Which of 10 crystals of space group P4mm that contain carbon has a Debye temperature of 444.1 K, within 10.0 K? The Debye temperature was calculated with PET-OMat-S in UPET, one candidate at a time. Earlier calculations give the following values of mean nearest-neighbour distance for the candidates.

| candidate | mean nearest-neighbour distance (Å) |
|---|---|
| Mg2Co3Ni3C2 | 2.040 |
| Cd2Fe3Ni3C2 | 2.081 |
| Nb2W2CN | 2.141 |
| Mg2Fe3Co3C2 | 2.045 |
| Nb2Cr2CN | 2.041 |
| Na2Zn2SeC | 2.466 |
| Hf2TaNbCN3 | 2.190 |
| TaNbV2CN3 | 2.139 |
| Mn3Cd2Ni3C2 | 2.095 |
| CsLu2AsC | 2.676 |

Earlier data on crystals of space group P4mm that contain carbon point the way here. Those with a larger mean nearest-neighbour distance mostly show a lower Debye temperature.

First in line is Nb2Cr2CN. Its Debye temperature is 621.5 K. Too high, so we looked for a larger mean nearest-neighbour distance. The choice is Hf2TaNbCN3, whose mean nearest-neighbour distance is 2.190 Å, and the result is 497.4 K. That is too high, so a crystal with a larger mean nearest-neighbour distance comes next: Na2Zn2SeC, with a mean nearest-neighbour distance of 2.466 Å. It gives 229.2 K. After three runs, the search stops without a match. Going by the results so far and the rule that guided the search, the crystal we want should have a mean nearest-neighbour distance between 2.190 Å and 2.466 Å, but none of the candidates not yet computed falls in that range. The closest result came from Hf2TaNbCN3, at 497.4 K.